### Finding the strain along [11-20] under uniaxial stress that gives LiAgIr2O6 (R3) a chosen mean nearest-neighbour distance

The target is a mean nearest-neighbour distance of 1.9825 Å for LiAgIr2O6 (R3), within 0.0005 Å, and the variable to adjust is the strain along [11-20] under uniaxial stress. Each run was a calculation with PBEsol in VASP. In practice, runs were possible at the following settings and no others: -1, 0, +1 and +2 %.

At +2 %, the first calculation gives 1.9846 Å. It is known that stretching a crystal usually moves its atoms apart. As the result up to this point was too high, this pointed towards +1 %, which gave 1.9828 Å. The result is within the tolerance of the target, so the search finished after two runs.